This section records a search among 12 crystals that contain barium for one with a Debye temperature of 404.4 K, within 5.0 K. Each candidate was calculated in turn with MACE-MPA-0+D3(BJ) in MACE 0.3.16. The following table shows, for every candidate, the volume per atom known from earlier calculations.

| candidate | structure | volume per atom (Å³) |
|---|---|---|
| Ba2SrTi3O9 | P3m1 | 12.7 |
| BaSrZrSnO6 | P4mm | 14.4 |
| BaSr4O5 | Immm | 17.9 |
| Ba3Hf2SnO9 | P-3m1 | 14.5 |
| BaNa2MgPNO8 | P3 | 12.1 |
| Ba2YbSbO6 | Fm-3m | 15.3 |
| BaTi2SnO6 | P4/mmm | 12.5 |
| BaZrHfSnO6 | Fmm2 | 14.8 |
| BaSrHfTiO6 | Pmmm | 13.4 |
| BaHf2PbO6 | Pmm2 | 14.5 |
| BaSrZr2O6 | Cmcm | 14.7 |
| Ba2Sr2Zr3HfO12 | P-1 | 14.5 |

I relied on a trend seen in earlier results for crystals that contain barium: where the volume per atom is larger, the Debye temperature mostly falls. I started with Ba2SrTi3O9, which gives 489.8 K. That is too high, so I turned next to a crystal with a larger volume per atom: BaZrHfSnO6, whose volume per atom is 14.8 Å³. It gives 407.3 K. I therefore take this crystal as the answer to the search, after two runs in total.